# Adjusting biaxial strain in the (010) plane to set the mean nearest-neighbour distance of Zn3HgS4 (Pm)

The question is at which biaxial strain in the (010) plane the mean nearest-neighbour distance of Zn3HgS4 (Pm) equals 2.342 Å, to within 0.001 Å. It is answered by PET-OMAD-S calculations carried out in UPET 0.3.1. Runs are available only at the following settings: 0, +1, +2 and +3 %.

Run 1, at +2 %: 2.361 Å. As stretching a crystal usually moves its atoms apart, a value that is too high indicates on which side to continue. The next run uses 0 % and yields 2.342 Å. The search is terminated: the tolerance is satisfied after two runs.